### Target maximum atomic spin moment for NaFeAs (P4/nmm): search over biaxial strain in the (001) plane

The aim is to find the biaxial strain in the (001) plane at which the maximum atomic spin moment of NaFeAs (P4/nmm) reaches 1.65 μB, within 0.01 μB. This is determined by calculations with PBE in GPAW 26.7.0. Calculations are available only at the following settings: -3, -2, -1 and 0 %.

The search starts at 0 %, with a result of 1.78 μB. The first run used the extreme setting at one end of the available range, and its value was already too high. Only settings on one side of it could therefore bring the value down, and the next run used -2 %, which gave 1.65 μB. This meets the target within the tolerance. In total, two runs were needed.